My aim was to find the pressure for which the lattice parameter a of Cd4Te2SeS (Pm) comes to 7.237 Å with an accuracy of 0.004 Å. I did this with PET-MAD-S 1.6 in UPET. My calculations are limited to the settings 0, 0.5, 1 and 2 GPa.

I began with a run at 0 GPa, which gave 7.284 Å.

Because pressure usually shortens the lattice parameters, and my value was too high, I tried 1 GPa next and obtained 7.237 Å.

Because this result is within the tolerance of the target, I did not need any further runs.